Which pressure brings the density of Se (P3_221) to 5.87 g/cm³, within 0.05 g/cm³, can be answered with PBE+D3 calculations in GPAW, and that is what was done here. The calculations can only be done at 0, 2, 4 and 6 GPa, not at values in between.

Starting at 0 GPa, the calculation yields 5.13 g/cm³. At this point the result is too low. We know that pressure raises the density, so the search moves to 2 GPa, and that run gives 5.56 g/cm³. Following a linear estimate based on the last two runs, the target lies near 3.4 GPa. The nearest available choice, 4 GPa, gives 5.85 g/cm³. That is within the tolerance of the target, so the search stops here.